At which strain along [111] under uniaxial stress does the volume per atom of Zr3HfC4 (Pm-3m) reach 12.73 Å³, within 0.01 Å³? Calculations with PBEsol in GPAW 26.7.0 answer this. Runs could be performed at -2, -1, 0, +1 and +2 % and at no other settings.

The first run, at 0 %, gives 12.58 Å³. Here the value was too low, and stretching a crystal usually gives it more volume. The next setting chosen on that basis was +1 %, giving 12.65 Å³. On a straight line through the two latest results, the target falls at about +2.1 %, and the run at +2 %, the nearest available setting, gives 12.72 Å³. Since this is within the tolerance of the target value, the search was complete after three runs.

For reference, the following table gathers every run described above in the sequence in which it was made.

```
strain (%)  volume per atom (Å³)
0                          12.58
1                          12.65
2                          12.72
```